At what share of Ni replaced by Cu does the lattice parameter b of NiPtGe (Pmmn) reach 3.7242 Å, to within 0.0040 Å? We answer this with calculations using PET-MAD-S 1.6 in UPET 0.3.1. Calculations can only be run at the following settings: 0, 8.33, 12.5 and 25 %.

We start at 8.33 %, which gives 3.6680 Å. The value is too low. A second run, at 12.5 %, is needed to see which direction helps, and it gives 3.6830 Å. A linear estimate from the last two runs puts the target at about 24.0 %. The nearest setting we can use is 25 %, giving 3.7221 Å. The target of 3.7242 Å is met within the tolerance, and the search ends here.